## A hunt through crystals of space group R32 that contain tin for a target elastic constant C11

We are looking for a crystal with an elastic constant C11 of 204 GPa, within 6 GPa, among 9 crystals of space group R32 that contain tin. The elastic constant C11 of each candidate is calculated with MACE-MPA-0 in MACE, one by one. The formation energy of every candidate is known from previous calculations. Here they are:

| candidate | formation energy (eV/atom) |
|---|---|
| In5Sn | 0.0121 |
| SnSiO3 | −1.7749 |
| CdSnO3 | −1.5478 |
| CuSnO3 | −1.2243 |
| Ag5Sn | −0.0133 |
| Pd5Sn | −0.3339 |
| ZnSnO3 | −1.6614 |
| Ni5Sn | −0.0619 |
| Ta3Nb3Sn2 | −0.1325 |

Among crystals of space group R32 that contain tin, a higher formation energy has mostly gone together with a lower elastic constant C11 in earlier results. That helps decide which candidate to try. We start with CdSnO3, which comes out at 225 GPa. That is too high, so the next pick has a higher formation energy: CuSnO3, at −1.2243 eV/atom. It gives 211 GPa. The result is above the target, so we turn to a crystal with a higher formation energy, namely Pd5Sn (−0.3339 eV/atom), which gives 204 GPa. That settles it: this crystal is the one we were after.